The objective is a minimum direct gap of 2.483 eV for H7C11N (P2_1/c), to within 0.010 eV, by adjusting the pressure. Each run is a non-SCC DFTB+LJ calculation in DFTB+. Structural relaxation was carried out in advance with HSE06+D3, not with the method used for the values reported here. Calculations are available only at the following settings: 0, 1, 2 and 4 GPa.

The first run, at 0 GPa, gives 2.559 eV.

The first run used the setting at one end of the available range, and its result was too high. Only settings on one side therefore remain, and the next run uses 1 GPa. It gives 2.528 eV.

Using a linear estimate from the last two runs, the target lies at about 2.5 GPa. The nearest available setting, 2 GPa, gives 2.501 eV.

The last step went in the right direction but not far enough. The next run, at 4 GPa, gives 2.452 eV.

The target of 2.483 eV lies between the results for the neighbouring settings 2 GPa and 4 GPa, but neither result is within the tolerance. The closest is 2 GPa, with 2.501 eV. A straight line between the two results reaches the target at about 2.7 GPa.